For Ga2In2As3N (Pm) we are looking for the biaxial strain in the (100) plane that gives a volume per atom of 21.70 Å³, with a tolerance of 0.03 Å³. The calculations use PBEsol in the unnamed code. The settings we can run are -0.5, 0, +0.5 and +1 %, and those are the only ones available to us.

Starting at -0.5 %, we get 21.60 Å³.

The value so far is too low. We know that stretching a crystal usually gives it more volume, so the next setting should be on the side this points to. That is +0.5 %, and it gives 21.91 Å³.

Putting a straight line through the last two results puts the target at roughly -0.18 %. The closest setting is 0 %, and there we get 21.76 Å³.

So the search ends without a setting that works. The results for -0.5 % and 0 % sit on either side of 21.70 Å³, and each is outside the tolerance. Of the two, 0 % comes closest, with 21.76 Å³. Drawing a straight line between them, we would reach the target at roughly -0.19 %.